For Sc2GaInO6 (P-3m1), we look for the biaxial strain in the (0001) plane that gives a strain normal to the plane of -1.4 % within 0.1 %. Each run is a calculation with LDA in GPAW 26.7.0. Only the settings -2, -1, +1 and +2 % can be used in the calculations.

A first calculation is made at -1 %. The result is 0.7 %. It is known that a crystal that is stretched in a plane usually gets thinner across it. With the present value too high, the search therefore continues with +2 %, and the result is -1.4 %. This agrees with the target of -1.4 % within the tolerance, which concludes the search after two runs.